Question: what biaxial strain in the (111) plane gives GaAs (zinc blende) a volume per atom of 23.172 Å³, within 0.090 Å³? The runs below use bond-order as implemented in LAMMPS 22 Jul 2025. The settings I can compute are limited to -3, -1.5, 0, +1.5 and +3 %.

Run one, at 0 %: 22.714 Å³.

The value so far is too low. Since stretching a crystal usually gives it more volume, I moved to +1.5 %, which gives 23.187 Å³.

That is within the tolerance, so the search ends here.